Which of 16 bismuth-doped crystals has a substitution energy of 3.4 eV, within 0.2 eV? The substitution energy is calculated with rev-vdW-DF2 in VASP 6.6.1, one candidate at a time.

Earlier calculations give the change in volume per atom for every candidate. The values are as follows.

\begin{tabular}{lrrr}
\hline
candidate & crystal structure & defect & change in volume (\%) \\
\hline
TaWTe4 & P-6m2 & Bi-doped, cell of 24 atoms & 3.96 \\
WSnTe4 & P-6m2 & Bi-doped, cell of 24 atoms & 0.16 \\
TaWSe3S & P3m1 & Bi-doped, cell of 24 atoms & 3.09 \\
TiS2 & CdI2 type & Bi-doped, +1\% biaxial strain in the (0001) plane, cell of 27 atoms & 1.52 \\
SnSeS & P3m1 & Bi-doped, cell of 24 atoms & 0.86 \\
TaWSeS3 & P3m1 & Bi-doped, cell of 36 atoms & 0.84 \\
GaGe2SbTe5 & P3m1 & Bi-doped, cell of 36 atoms & 0.73 \\
VS2 & P6\_3mc & Bi-doped, cell of 24 atoms & 9.38 \\
WMoSe4 & P-6m2 & Bi-doped, +2.4\% biaxial strain in the (0001) plane, cell of 24 atoms & 0.12 \\
Sb2S3 & Pnma & Bi-doped, cell of 40 atoms & 1.87 \\
Ge2Sn2Te3Se & Pm & Bi-doped, cell of 32 atoms & -0.67 \\
GeSiC2 & P-6m2 & Bi-doped, cell of 36 atoms & 6.43 \\
InSe & P-6m2 & Bi-doped, cell of 32 atoms & 1.29 \\
W4SeS7 & P3m1 & Bi-doped, cell of 36 atoms & 2.36 \\
Ga2TeSe & R3m & Bi-doped, −1.2\% biaxial strain in the (0001) plane, cell of 28 atoms & -0.70 \\
PtMoTeSe3 & P3m1 & Bi-doped, cell of 24 atoms & -1.41 \\
\hline
\end{tabular}

The choice is guided by earlier results for bismuth-doped crystals. In these, a larger change in volume per atom mostly accompanies a higher substitution energy.

The first candidate is Bi-doped W4SeS7. Its substitution energy comes out as 3.0 eV. The result falls short of the target. The next candidate should have a larger change in volume per atom, and Bi-doped TaWSe3S, at 3.09 %, is chosen. It yields 2.8 eV. The result for Bi-doped TaWSe3S moved away from the target, against the rule of thumb. The change in volume per atom is evidently not all that counts. The search continues. A value below the target calls for a larger change in volume per atom. The choice is Bi-doped TaWTe4, whose change in volume per atom is 3.96 %, and its result is 2.4 eV. The value for Bi-doped TaWTe4 went against the rule of thumb, away from the target. This shows that the change in volume per atom does not account for everything. The search carries on. To raise the value, a candidate with a larger change in volume per atom is taken: Bi-doped GeSiC2, at 6.43 %. The result is 3.4 eV. Bi-doped GeSiC2 gives 3.4 eV and satisfies the requirement. In total, four runs were made.